**Target density in crystals that contain sulfur: candidate search**

Among 11 crystals that contain sulfur, one with a density of 2.793 g/cm³ ± 0.100 g/cm³ is sought. Each candidate is calculated in turn, using MS-B86bl in VASP 6.6.1.

Candidates and their known mean atomic mass:

| candidate | structure | mean atomic mass (u) |
|---|---|---|
| VCu3S4 | P-43m | 46.23 |
| Ga2Cu2Se3S | C2 | 66.94 |
| CdS | R3m | 72.23 |
| CdS | wurtzite | 72.23 |
| GaCuSeS | Cc | 61.08 |
| SrS3 | Aea2 | 45.95 |
| HgPbS2 | P-4m2 | 117.98 |
| ZrSiS4 | I4_1/amd | 41.26 |
| Ga2Cu2SeS3 | C2 | 55.21 |
| GaS | rock salt | 50.89 |
| ZnHgSeS | P3m1 | 94.25 |

The choice relies on earlier results for crystals that contain sulfur: where the mean atomic mass is higher, the density is mostly higher.

CdS (R3m) is calculated first: 4.607 g/cm³. Too high. Next is SrS3, with the lower mean atomic mass of 45.95 u, giving 2.845 g/cm³. This is the crystal that was sought. The search ends.